### Matching a specified effective electron mass among sheets that contain oxygen

Using Quantum ESPRESSO and rev-vdW-DF2, the effective electron mass is calculated for candidates from a set of 9 sheets that contain oxygen, one at a time, until a value within 0.040 mₑ of 2.610 mₑ is found.

Earlier calculations give the following values of band gap for the candidates.

| candidate | form | band gap (eV) |
|---|---|---|
| BiIO | 2 layers | 1.448 |
| Tl4O3 | single layer | 1.105 |
| MgSnO2 | 3 layers | 1.279 |
| LiSbO2 | single layer | 1.662 |
| GeSiO3 | single layer | 4.248 |
| WMo3O12 | single layer | 1.122 |
| ZnPtO2 | single layer | 0.698 |
| Hg2MoO4 | 2 layers | 1.986 |
| V2Sn3O8 | 3 layers | 2.074 |

Earlier results for sheets that contain oxygen show that those with a larger band gap mostly have a larger effective electron mass. This guides the choice of candidates.

1. For BiIO, the first crystal calculated, the effective electron mass comes out as 0.180 mₑ.
2. Below target. Selecting a larger band gap: V2Sn3O8, band gap 2.074 eV, result 2.593 mₑ.

This crystal is the one sought, and the search ends.